# Candidates among crystals that contain arsenic for a required maximum zone-centre phonon frequency without LO shift

The task is to find, among 11 crystals that contain arsenic, one whose maximum zone-centre phonon frequency without LO shift equals 304.87 cm⁻¹ within 6.00 cm⁻¹. Each candidate is calculated in turn with SIESTA at the RPBE level. The mean atomic mass of each candidate is already known and is listed below.

```
candidate            mean atomic mass (u)
Ga3Sb2As (Imm2)                     87.94
In2AsP (P3m1)                       83.88
MgSnAs2 (R3m)                       73.21
GaIn2As2P (P3m1)                    80.03
GaInBiAs (Pmm2)                    117.11
KAsO2 (R-3m)                        36.50
In2SbAs (P-4m2)                    106.58
Al3SbAs2 (P3m1)                     58.76
Zr4Co4Sb3As (P-43m)                 86.74
In3AsP2 (Imm2)                      80.22
SrNi2As2 (I4/mmm)                   70.97
```

For crystals that contain arsenic, a lower maximum zone-centre phonon frequency without LO shift has mostly been found together with a higher mean atomic mass in earlier results, and candidates are chosen on this basis.

For GaInBiAs, the first candidate, a maximum zone-centre phonon frequency without LO shift of 196.84 cm⁻¹ is calculated.

The value falls short of the target. Next, In2AsP is chosen for its lower mean atomic mass (83.88 u), and 302.99 cm⁻¹ is obtained.

The crystal looked for is thus identified, its result matching the target of 304.87 cm⁻¹.